Which of 10 single layers that contain chlorine has an energy above the bulk of 0.453 J/m² within 0.008 J/m²? Candidates are calculated one after the other with PET-OMAD-S+D3(BJ) in UPET. Values of mean nearest-neighbour distance for each candidate, from earlier calculations, are listed below.

```
candidate  mean nearest-neighbour distance (Å)
MgCl2                                   2.4857
AlClO                                   2.0059
Zn2NCl                                  2.0281
ZrTiN2Cl2                               2.2074
CdCl2                                   2.6194
MgZnCl4                                 2.4505
ZrNCl                                   2.3122
MgCdCl4                                 2.5188
YScCl6                                  2.4927
Mg3ICl5                                 2.5286
```

Earlier results for single layers that contain chlorine show that those with a larger mean nearest-neighbour distance mostly have a lower energy above the bulk. This guides the choice of candidates.

1. The search starts with Mg3ICl5, which gives 0.255 J/m².
2. Too low. Moving to a smaller mean nearest-neighbour distance, the next run is Zn2NCl (mean nearest-neighbour distance 2.0281 Å), with a result of 0.467 J/m².
3. The result exceeds the target. The next candidate has a larger mean nearest-neighbour distance: ZrTiN2Cl2 (2.2074 Å), which gives 0.453 J/m².

This crystal is the one sought, and the search ends.